### The strain along [010] under uniaxial stress needed for a chosen volume per atom in La2Al4Cu3Ag3 (Amm2)

Target: a volume per atom of 19.038 Å³ for La2Al4Cu3Ag3 (Amm2), with a tolerance of 0.010 Å³. We vary the strain along [010] under uniaxial stress and calculate each case with PBE in VASP 6.6.1. The available runs are at -1.6, -0.8, 0, +0.8 and +1.6 % only.

Run one, at 0 %: 18.914 Å³. The current value is too low, and stretching a crystal usually gives it more volume. So the next run uses +1.6 %. The result is 19.045 Å³. That is within the tolerance, so the search stops here. An interpolation between the runs puts the exact target, 19.038 Å³, near +1.515 %.